Here the share of W replaced by Mo is varied until the density of WO3 (ReO3 type) comes to 5.326 g/cm³, allowing 0.100 g/cm³ either way. Each run is an r2SCAN calculation in the unnamed code. The set of settings is fixed at 0, 33.3, 66.7 and 100 %, and runs outside that set are not possible.

The first run, at 100 %, gives 4.392 g/cm³. The first run used a setting at one end of the range, and its value came out too low. That leaves only the settings on one side, so the next run uses 66.7 %. It gives 5.276 g/cm³. That falls within the tolerance around the target, which ends the search.